Which of 15 crystals that contain nitrogen has a band gap of 1.8 eV, to within 0.3 eV? We calculate the band gap with PBE+D3(BJ) in the unnamed plane-wave code, one candidate at a time. We already have the volume per atom for each candidate from previous calculations:

| candidate | volume per atom (Å³) |
|---|---|
| H3C2N (P2_1/c) | 10.2 |
| H3C2N (Cmc2_1) | 10.0 |
| GaN (wurtzite) | 11.5 |
| HfN (rock salt) | 11.5 |
| Ta2N (P-3m1) | 13.2 |
| H4C6NClO2 (P1) | 11.3 |
| Ta3N4 (P-3m1) | 11.9 |
| LaTaNO2 (Imma) | 13.1 |
| W2N (P4/mmm) | 12.2 |
| PH12C6SN3 (R3m) | 8.9 |
| AlN (zinc blende) | 10.4 |
| BH12C3N (R3m) | 8.0 |
| ZrN2 (CdI2 type) | 12.9 |
| AlN (P6_3/mmc) | 9.7 |
| MgPH6NO5 (Pmn2_1) | 8.4 |

For crystals that contain nitrogen, previous results suggest that the band gap is mostly smaller where the volume per atom is larger. The choice is guided by this.

We calculate Ta3N4 first and obtain 0.0 eV.

The result lies below the target. We therefore move to AlN (zinc blende), with a smaller volume per atom of 10.4 Å³, and obtain 3.3 eV.

Fitting a straight line to the last two results gives a volume per atom of about 11.1 Å³ for the target. The best match left is H4C6NClO2, with 11.3 Å³, and it gives 3.1 eV.

To bring the value down, we pick GaN, whose volume per atom of 11.5 Å³ is larger. This yields 1.8 eV.

That matches 1.8 eV within the tolerance, so this crystal is the one sought, found after four runs.